The target is a change in volume per atom of -3.014 % for Al4C3 (R-3m), with a tolerance of 0.400 %. The pressure is varied between runs, each calculated with r2SCAN in VASP 6.6.1. At settings other than 4, 8, 12 and 16 GPa, no runs could be done.

The search begins at 8 GPa, where the result is -4.186 %. As the value is too low and its dependence on the setting is not yet known, a second calculation is performed at 16 GPa. It yields -7.662 %. A linear estimate from the last two results places the target near 5.3 GPa. The run is made at 4 GPa, the closest available setting, and yields -2.199 %. Of the two neighbouring settings 4 GPa and 8 GPa, whose results bracket the target of -3.014 %, neither lies within the tolerance. The best available value is -2.199 %, obtained at 4 GPa. A linear interpolation places the target at about 5.6 GPa.